For Lu2ScAlO6 (C2/m), the effective hole mass depends on strain along [010] under uniaxial stress. The aim is a value of 1.31 mₑ, within 0.01 mₑ. The calculations are done with PBEsol in CP2K. The geometries were not relaxed in this step. They had been relaxed with r2SCAN before. The settings at which a calculation may be performed are restricted to -3, -1.5, 0, +1.5 and +3 %.

The first run is at 0 %. It gives 1.21 mₑ. The value is below the target. The direction is not yet known. A second run at −1.5 % gives 1.16 mₑ. A linear estimate from the last two runs points to about +3.0 %. The run at +3 % is the nearest possible. Its value is 1.31 mₑ. This is within the tolerance. The search ends here.